A crystal of the required bulk modulus among crystals of space group P-6m2 that contain nitrogen

Out of 12 crystals of space group P-6m2 that contain nitrogen, the aim was to find one with a bulk modulus of 331 GPa, allowing 4 GPa. Candidates were calculated one after another with PET-OMAD-S in UPET 0.3.1. The table below lists the formation energy of each candidate, taken from earlier calculations.

```
candidate  formation energy (eV/atom)
TiMo3N4                       -0.9054
W3Mo5N8                       -0.5151
Mo2AsN                        -0.3063
Zr2HfN3                       -1.9300
TaMo4CN4                      -0.6545
HfNbN2                        -1.6123
TaVN2                         -1.3273
NbMo2CN2                      -0.7432
Ta2Nb2VN5                     -1.3343
HfTaN2                        -1.6054
TiTaN2                        -1.5355
WMo3N4                        -0.5877
```

Among crystals of space group P-6m2 that contain nitrogen, earlier results showed that the bulk modulus was mostly higher where the formation energy was higher. The search followed this trend.

A first run was made for TiTaN2, giving 278 GPa. The last value fell short of the target, so TiMo3N4, with its higher formation energy of -0.9054 eV/atom, was calculated next, giving 317 GPa. The linear estimate from the last two runs was a formation energy of about -0.6792 eV/atom. Among the crystals left, TaMo4CN4, at -0.6545 eV/atom, was nearest, and its calculation gave 330 GPa. This crystal fell within the tolerance, so the search was complete after three runs.